**Finding the biaxial strain in the (10-10) plane that gives CoRh (WC type) a chosen in-plane stress**

The goal here is to find the biaxial strain in the (10-10) plane at which CoRh (WC type) has an in-plane stress of 10.0 GPa, within 1.0 GPa. We answer this with PBEsol, using the unnamed plane-wave code. Calculations are available at -2.4, -1.2, +1.2 and +2.4 % and at no other settings.

The first run, at −2.4 %, gives −11.7 GPa. At this point the value is too low. It is known that more stretching needs more tensile stress, so the search moves to −1.2 %. The result there is −5.7 GPa. A linear estimate from the last two runs puts the target near +1.9 %. The nearest setting we can use is +2.4 %. It gives 10.2 GPa. With this result close enough to 10.0 GPa, the search ends after three runs.